Finding the biaxial strain in the (001) plane that gives Ti3SiO8 (P2/m) the band gap we want

At which biaxial strain in the (001) plane does Ti3SiO8 (P2/m) reach a band gap of 1.611 eV, within 0.020 eV? We answer that by running PBEsol calculations in SIESTA. We can only run it at -3.6, -2.4, -1.2 and 0 %, so those are the settings to pick from.

We start at 0 % and get 1.442 eV. Here the first run already used the outermost setting and landed too low. With only one side left to try, we take −2.4 %, and the result is 1.615 eV.

This result meets the target within the tolerance, and with two runs made, we're finished. For the record, interpolation between the runs puts exactly 1.611 eV at about −2.34 %.